Target ionisation energy search in films that contain arsenic

Sought here is a crystal among 8 films that contain arsenic with an ionisation energy of 4.79 eV, within 0.02 eV. Values come from PBEsol in GPAW, one candidate at a time.

The mean nearest-neighbour distance of each candidate is known from earlier calculations, as listed below.

```
candidate        crystal structure    film  mean nearest-neighbour distance (Å)
Ga3SbAs2(11-20)               P3m1   8.2 Å                               2.4836
BeGeAs2(11-20)                 R3m   7.6 Å                               2.2707
Al2BiAs(11-20)                P3m1   8.5 Å                               2.5164
RbYCdAs2(010)               Cmc2_1   7.5 Å                               2.7589
InBAs2(11-20)                  R3m   7.6 Å                               2.1915
Al4GaAs5(100)                 Imm2   8.0 Å                               2.4410
AlAs(11-20)               wurtzite  16.2 Å                               2.4425
AlBAs2(11-20)                  R3m   3.7 Å                               2.0955
```

For films that contain arsenic, a larger mean nearest-neighbour distance has mostly gone with a lower ionisation energy in earlier results. The choice is guided by that. A first calculation, for Al4GaAs5(100), returns 5.32 eV. That is too high, so a crystal with a larger mean nearest-neighbour distance is next: Al2BiAs(11-20), whose mean nearest-neighbour distance is 2.5164 Å. It gives 4.78 eV. After two runs, Al2BiAs(11-20) gives 4.78 eV, which meets the target of 4.79 eV.